The target is a maximum zone-centre phonon frequency without LO shift of 737 cm⁻¹, within 20 cm⁻¹. There are 13 crystals that contain boron to choose from. Candidates are calculated one by one, using PET-OMAD-S in UPET 0.3.1.

Each candidate's mean nearest-neighbour distance comes from an earlier calculation. The table gathers these values.

| candidate | structure | mean nearest-neighbour distance (Å) |
|---|---|---|
| AlB5Sb3N3 | Pm | 1.77 |
| AlInB4Sb6 | Cm | 2.35 |
| MgNi3B | Pm-3m | 2.07 |
| BPO4 | I-4 | 1.48 |
| BP | wurtzite | 1.95 |
| B3P2N | P3m1 | 1.77 |
| InBC | P6_3/mmc | 2.03 |
| AlB2AsP2 | I-4m2 | 2.08 |
| Mg3B5C | Amm2 | 1.95 |
| HfVB2 | Pmn2_1 | 2.08 |
| ScBN2 | P-4m2 | 1.77 |
| V6BC3 | Amm2 | 2.02 |
| AlGaBN3 | P3m1 | 1.73 |

The choice is guided by earlier results. In crystals that contain boron, the mean nearest-neighbour distance and the maximum zone-centre phonon frequency without LO shift mostly move in opposite directions. A larger mean nearest-neighbour distance points to a lower maximum zone-centre phonon frequency without LO shift.

The first calculation is for MgNi3B. It gives a maximum zone-centre phonon frequency without LO shift of 654 cm⁻¹.

This lies below the target. A smaller mean nearest-neighbour distance should help. BP is taken next, with a mean nearest-neighbour distance of 1.95 Å. The result is 788 cm⁻¹.

Draw a straight line through the last two results. It reaches the target near a mean nearest-neighbour distance of 2.00 Å. The closest remaining candidate is V6BC3, with 2.02 Å. Its result is 725 cm⁻¹.

This crystal meets the target of 737 cm⁻¹. The search is complete.